**Finding the biaxial strain in the (001) plane that gives CuBSe2 (I-42d) the wanted minimum direct gap**

At which biaxial strain in the (001) plane does the minimum direct gap of CuBSe2 (I-42d) reach 2.983 eV, within 0.020 eV? I answer this question with GLLB-SC calculations in GPAW. For the structures themselves I relied on a prior relaxation with HSE06. For this question, I am limited to -4.5, -3, -1.5 and 0 %.

I start with a run at 0 % and obtain 2.692 eV.

The first run sat at one end of the available settings and fell short. That leaves me settings on one side only. The next is −1.5 %, and it gives 2.829 eV.

The linear estimate from the last two runs puts the target at about −3.2 %. The nearest setting I can use is −3 %, and there I get 2.985 eV.

This is within the tolerance, so the search ends here.